Task: find the pressure at which Fe2SiGe (P2_1) has a volume per atom of 11.418 Å³ (tolerance 0.020 Å³). Method: MACE-MPA-0, in MACE. Only the settings 0, 1.5, 3 and 4.5 GPa are available for calculation.

The first run is at 1.5 GPa and gives 11.611 Å³.

Result so far: too high. Known relation: pressure lowers the volume per atom. Next setting accordingly: 4.5 GPa. Value: 11.418 Å³.

This is close enough to the target, and the search ends here after two runs.